Among 12 films that contain iron, one is sought whose surface energy is 2.258 J/m² within 0.040 J/m². Calculations with PBEsol in VASP are run on one candidate after another. Here is the mean nearest-neighbour distance of each candidate, from earlier calculations.

```
candidate,crystal structure,film,mean nearest-neighbour distance (Å)
MnFeNi2(110),Pmmm,8.0 Å,2.4143
RbFe2As2(101),I4/mmm,3.6 Å,2.5377
FeNiB(110),Fmmm,5.3 Å,2.0370
FeCo2Pt(110),Pmmm,8.4 Å,2.4546
CrFeAs2(010),Pmc2_1,12.1 Å,2.3232
FeNi3B2(110),Fmm2,5.4 Å,2.0171
Fe3NiB2(110),Fmm2,3.6 Å,1.9702
FeCu(110),P4/mmm,5.2 Å,2.4366
FePd(10-10),NiAs type,4.6 Å,2.4945
FeRu2Sn(110),Heusler,6.5 Å,2.5812
FeCoNi2(110),Pmmm,6.0 Å,2.4215
FeCoB2(100),Pmn2_1,6.0 Å,1.9169
```

Among films that contain iron, a larger mean nearest-neighbour distance has mostly gone with a lower surface energy in earlier results. That guides the choice here. For FeCoB2(100), the first candidate, the calculation gives 3.441 J/m². That is above the target. A crystal with a larger mean nearest-neighbour distance should help, so MnFeNi2(110) (2.4143 Å) is next, giving 2.474 J/m². Drawing a straight line through the last two results, the target should lie near a mean nearest-neighbour distance of 2.5254 Å. The closest remaining candidate is RbFe2As2(101) (2.5377 Å), which gave 0.967 J/m². The linear estimate is a mean nearest-neighbour distance of about 2.4320 Å. FeCu(110), whose mean nearest-neighbour distance is 2.4366 Å, comes nearest and gives 2.232 J/m². That fits the target of 2.258 J/m². The crystal is found after four runs.